Among 10 crystals of space group C2/m that contain selenium, one with a density of 4.508 g/cm³ within 0.100 g/cm³ is sought. HSE06 calculations in the unnamed plane-wave code, one candidate at a time. The candidates with their known mean atomic mass:

```
candidate  mean atomic mass (u)
Zn6SeS5                      53
Zn2SeS                       60
Ca5SeS4                      41
Pb5SeS4                     124
BaW2Se6                     109
Mg6TeSe5                     56
Mg6Te5Se                     72
La2SeNF                      78
SnPb3Se4                    132
HfCu2Se3                     90
```

Among crystals of space group C2/m that contain selenium, those with a higher mean atomic mass have mostly had a higher density in earlier results, which guides the search.

Starting with HfCu2Se3: density 7.060 g/cm³.

The value is above the target, so the next candidate has a lower mean atomic mass. This is Ca5SeS4 (41 u), which gives 2.852 g/cm³.

By a straight line through the last two results, the target lies near a mean atomic mass of 60 u. Zn2SeS, at 60 u, comes nearest and gives 5.669 g/cm³.

A straight line through the last two results gives a mean atomic mass of about 52 u. The nearest candidate left, Zn6SeS5 with 53 u, gives 5.201 g/cm³.

The results and the search rule point to a mean atomic mass between 41 u and 53 u. No untried candidate falls inside that range, so the search stops here. The closest was Zn6SeS5, at 5.201 g/cm³.